The lattice parameter a of ZrSnSe3S (single layer) is to reach 3.89 Å within 0.01 Å. The share of Se replaced by Te needed is found by calculations with SevenNet-l3i5 in SevenNet. Calculations can be run at 0, 33.3, 66.7 and 100 % and at no other settings.

First run at 33.3 % gives 3.83 Å.

The value is too low, and the direction is not yet known. A second run at 100 % gives 3.97 Å.

A straight line through the last two results points to about 62 %. The nearest setting, 66.7 %, gives 3.89 Å.

That matches 3.89 Å within tolerance, and the search stops here, after three runs.